At which biaxial strain in the (001) plane does the in-plane stress of Sc2ZnO4 (spinel) reach −2.1 GPa, within 0.5 GPa? Calculations with PET-OMAD-S in UPET 0.3.1 answer this. The available settings are limited to -2, -1, +1 and +2 %.

The run at −2 % comes first and gives −4.9 GPa. So far the value was too low. The next setting, +1 %, lies on the side indicated by the fact that more stretching needs more tensile stress. Its result was 2.2 GPa. By a straight line through the two latest values, the target lies at about −0.8 %. At −1 %, the nearest setting, the result is −2.4 GPa. This is within the tolerance. The search ends after three runs.

All runs are listed below in the order in which they were carried out.

```
strain (%)  in-plane stress (GPa)
−2                           −4.9
1                             2.2
−1                           −2.4
```